# Finding the biaxial strain in the (001) plane that gives Y2O3 (Ia-3) the right mean nearest-neighbour distance

At what biaxial strain in the (001) plane does Y2O3 (Ia-3) arrive at a mean nearest-neighbour distance of 2.240 Å, give or take 0.001 Å? The search below answers this with r2SCAN calculations in VASP 6.6.1. Runs are available at -1.2, 0, +1.2 and +2.4 % and at no other settings.

At 0 %, the opening run comes out at 2.251 Å.

It is known that stretching a crystal usually moves its atoms apart. Since the value found so far is too high, the search shifts accordingly to -1.2 %, where the result is 2.240 Å. The result sits close enough to the target to count as a hit, and the search finishes after two runs.